The volume per atom of AlMo (Cmmm) should reach 15.025 Å³, within 0.008 Å³. The strain along [100] under uniaxial stress needed for this is found from PBEsol calculations in VASP 6.6.1. Calculations are available only at the following settings: 0, +1.5, +3 and +4.5 %.

The run at 0 % comes first and gives 14.956 Å³.

The value so far is too low. Since stretching a crystal usually gives it more volume, the next run uses +1.5 %, which gives 15.020 Å³.

The value falls inside the tolerance around the target, 15.025 Å³, and the search ends.